The aim is to find the shear strain between [010] and [001] that brings the effective hole mass of Cd4SiS6 (Cc) to 1.33 mₑ with a tolerance of 0.02 mₑ. Calculations are carried out at the PBE+D4 level in VASP. All structures had been optimised with PBEsol before the present calculations. Runs are available exclusively at 0, +1.5, +3 and +4.5 %, and no intermediate settings were examined.

An initial run at 0 % yields 1.28 mₑ. With the extreme setting yielding an insufficient value in the first run, the remaining candidates all lie on a single side. The subsequent calculation at +1.5 % returns 1.33 mₑ. Agreement with 1.33 mₑ is thus achieved within the tolerance, concluding the search after two runs.